## Share of Si replaced by B needed for the target lattice parameter a of Si3C (Imm2)

This report tracks a search for the share of Si replaced by B that brings the lattice parameter a of Si3C (Imm2) to 3.3044 Å within 0.0050 Å, using PET-MAD-S 1.6 in UPET. Calculations can be run at 0, 1.85, 3.33 and 8.33 % and at no other settings.

Run 1 at 3.33 % gives 3.2589 Å.

Too low. One point gives no direction, so the second run is at 0 %, giving 3.3031 Å.

The result meets the target of 3.3044 Å within tolerance, and the search is complete.